Finding the pressure that gives Si3SnC4 (P-43m) its wanted density

We ask at which pressure the density of Si3SnC4 (P-43m) reaches 4.63 g/cm³, within 0.02 g/cm³, and answer this with calculations using PBEsol in Quantum ESPRESSO 7.5. Runs are available at 0, 4, 8 and 12 GPa and at no other settings.

The first run, at 0 GPa, gives 4.51 g/cm³. The value so far is too low. Since pressure raises the density, the search moves to 8 GPa, which gives 4.68 g/cm³. A straight line through the last two runs reaches the target at about 5.6 GPa. The nearest available setting is 4 GPa, and it gives 4.60 g/cm³. No available setting meets the target. The target of 4.63 g/cm³ lies between the results for 4 GPa and 8 GPa, which are neighbours, and 4 GPa comes closest with 4.60 g/cm³. Linear interpolation between them places the target near 5.5 GPa.